This section searches for the thickness of a hydrogen-capped film with (0001) faces that gives C (P6_3/mmc) an ionisation energy of 3.517 eV, within 0.020 eV, using PBEsol in VASP 6.6.1. Only the settings 6.2, 10.4, 14.6 and 18.7 Å can be used for runs.

A first run at 18.7 Å yields 3.067 eV. The first run used the setting at one end of the available range, and its result was too low. That leaves only the settings on one side, so the workflow moves on to 10.4 Å, which gives 3.238 eV. Still short of the target after a step in the right direction, we go on to 6.2 Å. The result is 3.520 eV. This meets the target within the tolerance, and the search is complete after three runs.